### Selection among crystals of three elements by elastic constant C44

The target is an elastic constant C44 of 116 GPa, with a tolerance of 5 GPa, and the candidates are 10 crystals of three elements. Their elastic constant C44 is calculated individually with MACE-MPA-0 in MACE 0.3.16. For each candidate, the table below gives the volume per atom obtained in previous calculations.

```
candidate,structure,volume per atom (Å³)
AlInNi2,P4/mmm,13.9
InB4Sb5,R3m,21.2
NiPb3P4,I-42m,26.1
MgZrN2,P3m1,13.1
ScNbO2,R-3m,11.3
YAg3Si2,P6/mmm,19.1
GaAlN2,P-4m2,11.2
AuPd2Sn,P4/mmm,17.6
NbAl5Ni4,P4/mmm,12.9
Hg2AsBr,R-3m,26.9
```

For crystals of three elements, previous calculations indicate that the elastic constant C44 is mostly lower where the volume per atom is larger. The candidates are selected on this basis. The first candidate is AuPd2Sn, whose elastic constant C44 comes out as 33 GPa. The value lies below the target. Choosing a smaller volume per atom, the next candidate is GaAlN2 at 11.2 Å³, giving 156 GPa. Joining the two most recent results by a straight line indicates a volume per atom of about 13.3 Å³. Among those left, MgZrN2 (13.1 Å³) lies nearest and gives 41 GPa. The last two results, connected by a straight line, point to a volume per atom of about 11.9 Å³. The next candidate is therefore ScNbO2, whose volume per atom of 11.3 Å³ is closest. Its result is 113 GPa. This crystal is therefore the one sought, and the search ends.